For Ni3Pd2PtSi3 (Amm2), we look for the biaxial strain in the (010) plane that brings the in-plane stress to -3.719 GPa, allowing a deviation of 0.300 GPa, and we do so by running PBE calculations in VASP. The only settings at which we can run the calculation are -1.6, -0.8, +0.8 and +1.6 %.

We begin at +0.8 %, where the calculation yields 1.620 GPa. We know that more stretching needs more tensile stress. With the current value too high, this points us toward -0.8 %, and the run there gives -1.721 GPa.

The straight line through the two most recent runs crosses the target at about -1.76 %. Taking the closest available setting, -1.6 %, we find -3.673 GPa. This meets the target of -3.719 GPa within the tolerance, which brings the search to an end.